Target minimum direct gap 3.704 eV, tolerance 0.100 eV, among 12 crystals that contain oxygen. Calculations one candidate at a time, PBEsol in GPAW. Earlier calculations give the following formation energy for the candidates.

| candidate | structure | formation energy (eV/atom) |
|---|---|---|
| CaZrSnPbO6 | F-43m | −2.3559 |
| CaMnO3 | R-3 | −2.2915 |
| BaSrHf2O6 | Imm2 | −3.3981 |
| Hf3SnO8 | Fmm2 | −3.0574 |
| K3TaO8 | I-42m | −1.4858 |
| SiGeSn2O8 | I-4 | −1.8729 |
| MgZnCo4O8 | F-43m | −1.4207 |
| SrZr2PbO6 | Fm-3m | −2.9192 |
| BaCaZr2O6 | I-42m | −3.3435 |
| MgZnSn2O6 | Cm | −1.8335 |
| SiO2 | Fd-3m | −2.7501 |
| Ba4Se3O | Pm-3m | −1.9730 |

Among crystals that contain oxygen, those with a higher formation energy have mostly had a smaller minimum direct gap in earlier results. The choice follows this trend. For SiGeSn2O8, calculated first, the result is 1.632 eV. Being below the target, this result points to a crystal with a lower formation energy. SrZr2PbO6, whose formation energy is −2.9192 eV/atom, gives 3.057 eV. Linear estimate from the last two results: formation energy about −3.3943 eV/atom. Closest remaining candidate BaSrHf2O6 (−3.3981 eV/atom) gives 3.909 eV. A straight line through the last two results puts the target at a formation energy of about −3.2829 eV/atom. Nearest among those left: BaCaZr2O6 (−3.3435 eV/atom), giving 3.701 eV. The target was 3.704 eV, and this crystal meets it. Search stopped after four runs.